# Screening films with (10-10) faces that contain copper for a target work function

To find a work function of 4.672 eV within 0.040 eV among 11 films with (10-10) faces that contain copper, candidates are calculated one at a time with PBE in VASP. Values of mean nearest-neighbour distance for all candidates, taken from earlier calculations, are as follows.

```
candidate            crystal structure                     film  mean nearest-neighbour distance (Å)
Cu3Au3Pb2Sb4(10-10)                  –  11 Å, Pb at the surface                                 2.70
TiCuSb(10-10)                 P6_3/mmc                    7.8 Å                                 2.67
TaCu(10-10)                       R-3m                    4.0 Å                                 2.59
Cu5W(10-10)                     P6_322                    7.8 Å                                 2.49
Ni3Cu(10-10)                         –   9 Å, Cu at the surface                                 2.48
InCuAuSn(10-10)                      –   8 Å, In at the surface                                 2.68
CuAuSn2(10-10)                   P-3m1                    3.7 Å                                 2.66
In2Cu3Au3Sb4(10-10)                  –  11 Å, In at the surface                                 2.70
NiCuTe2(10-10)                   P-3m1                    3.6 Å                                 2.62
Cu(10-10)                     P6_3/mmc                    4.5 Å                                 2.51
Zn3CuO4(10-10)                       –  11 Å, Cu at the surface                                 1.94
```

Earlier results for films with (10-10) faces that contain copper show that those with a larger mean nearest-neighbour distance mostly have a smaller work function, which guides the choice.

1. Ni3Cu(10-10) comes first and gives 4.884 eV.
2. A larger mean nearest-neighbour distance should lower the result, so TaCu(10-10) (2.59 Å) is calculated next, giving 4.154 eV.
3. Linearly, the last two results point to a mean nearest-neighbour distance of about 2.51 Å. Among the remaining candidates, Cu(10-10) (2.51 Å) is closest. It gives 4.697 eV.

This is within tolerance: Cu(10-10) gives 4.697 eV, found in three runs.